### Crystals that contain carbon: selection by shear modulus

This search covers 12 crystals that contain carbon. The target is a shear modulus of 134.7 GPa, within 4.0 GPa, calculated with PET-OMat-S in UPET for one candidate at a time. For each candidate, previous calculations provide the formation energy, as shown below.

<table>
<tr><th>candidate</th><th>structure</th><th>formation energy (eV/atom)</th></tr>
<tr><td>Zr2Hf3C4N</td><td>Cm</td><td>-1.184</td></tr>
<tr><td>Ti4GeSn2C</td><td>Pm</td><td>-0.067</td></tr>
<tr><td>MoSi2C3</td><td>Imm2</td><td>0.228</td></tr>
<tr><td>Ta5W2C7</td><td>R-3m</td><td>-0.376</td></tr>
<tr><td>TaVC2</td><td>Imm2</td><td>-0.212</td></tr>
<tr><td>TaSi5C6</td><td>P31m</td><td>-0.079</td></tr>
<tr><td>ZrHf4C2N3</td><td>Imm2</td><td>-1.538</td></tr>
<tr><td>Zr2CN</td><td>P4/mmm</td><td>-1.417</td></tr>
<tr><td>HfWMoC2</td><td>R3m</td><td>-0.269</td></tr>
<tr><td>HfTa2C3</td><td>P-3m1</td><td>-0.799</td></tr>
<tr><td>TiWMoC2</td><td>R3m</td><td>-0.282</td></tr>
<tr><td>Nb3P2C</td><td>R32</td><td>-0.549</td></tr>
</table>

Among crystals that contain carbon, a higher formation energy has in earlier results mostly gone with a lower shear modulus. The search makes use of this. The search begins with Ti4GeSn2C. Its shear modulus is calculated as 26.4 GPa. The value lies below the target. The next candidate has a lower formation energy: Zr2CN, at -1.417 eV/atom, which gives 160.2 GPa. From a straight line through the last two points, a formation energy of about -1.160 eV/atom is expected to meet the target. Zr2Hf3C4N comes closest at -1.184 eV/atom and gives 170.3 GPa. The result for Zr2Hf3C4N moved away from the target, contrary to the rule of thumb. The formation energy therefore does not decide the matter alone. The search continues. As the value is above the target, HfTa2C3 is tried next, having a higher formation energy (-0.799 eV/atom). It yields 189.4 GPa. The result for HfTa2C3 does not follow the rule of thumb and lies further from the target. Factors other than the formation energy must matter, so the search is continued. Since the result is too high, TaSi5C6 is chosen next for its higher formation energy of -0.079 eV/atom. The result is 132.1 GPa. The crystal therefore meets the requirement, and the search stops after five runs.